At which biaxial strain in the (100) plane does the mean nearest-neighbour distance of Ni3Cu2AgSn2 (Cmmm) come to 2.6327 Å, within a tolerance of 0.0007 Å? To answer this, a series of PET-OMat-S calculations was run in UPET. Calculations are available only at -0.8, 0, +0.8 and +1.6 %, so the answer can be given only in terms of these settings.

The search begins at -0.8 %, where the calculation yields 2.6219 Å. The value obtained so far is too low, and since stretching a crystal usually moves its atoms apart, the next run was placed at +0.8 %, which gave 2.6353 Å. The target is now enclosed by the runs at -0.8 % and +0.8 %, so the next calculation is made at 0 %, in between, and it returns 2.6330 Å. With this value inside the tolerance, the search is complete, having taken three runs in total. Between the runs already made, the value of exactly 2.6327 Å would be reached at roughly -0.022 %, according to an interpolation.